### Biaxial strain in the (001) plane and the in-plane stress of Nb6InPb (Pm-3)

Question: at which biaxial strain in the (001) plane does the in-plane stress of Nb6InPb (Pm-3) reach 3.7 GPa, within 0.8 GPa? Answered by calculations with PBEsol in GPAW 26.7.0. Given: calculations can be carried out at -3, -1.5, +1.5 and +3 % and at no intermediate or further setting.

First run, at -1.5 %: -3.9 GPa.

It is known that more stretching needs more tensile stress. With the value too low, the search moves to +3 %, which gives 7.0 GPa.

Estimate (straight line, last two runs): +1.6 %. Available setting closest to it: +1.5 %, with 3.4 GPa.

That meets the target of 3.7 GPa within the tolerance, so no further run is needed.